The question here is at which pressure the lattice parameter c of Cd2PbTe2Se (Imm2) reaches 19.65 Å, within 0.02 Å. I answered it with LDA calculations in SIESTA. I could run the calculations only at the following settings: 0, 2, 4 and 6 GPa.

The first run, at 0 GPa, gave 19.94 Å. The last result was too high, and because pressure usually shortens the lattice parameters, the following run used 2 GPa. It returned 19.77 Å.

According to a linear estimate, the target lies at about 3.4 GPa. The run at 4 GPa, as close to this as the settings allow, gave 19.65 Å. The result meets the target of 19.65 Å within the tolerance, which ended the search after three runs.